Which of 9 crystals that contain sulfur has a minimum direct gap of 2.608 eV, within 0.080 eV? I calculate the minimum direct gap with r2SCAN+D3(BJ) in GPAW 26.7.0, one candidate at a time. The geometries come from a prior relaxation carried out with PBE+D3(BJ). Below, each candidate is listed with its mean atomic mass, which I already have.

```
candidate          mean atomic mass (u)
ZnGa2S4 (P-42m)                   47.58
Ga7InSe4S4 (Cm)                   65.44
Sb2Te2S (R3m)                    106.16
SeS (C2)                          55.52
GeSnS4 (P2/m)                     53.26
GeSnSe2S2 (P2/m)                  68.90
GaIn5Se5S (P3m1)                  89.23
Zn2In2S5 (P6_3mc)                 57.86
Al8Se7S (P3m1)                    50.04
```

The choice follows what earlier results show for crystals that contain sulfur, namely that the minimum direct gap tends to fall as the mean atomic mass rises. The search begins with GeSnS4. Its minimum direct gap is 1.307 eV. The result is below the target. Next is ZnGa2S4, with a lower mean atomic mass of 47.58 u, which gives 2.607 eV. This crystal meets the target, and I end the search.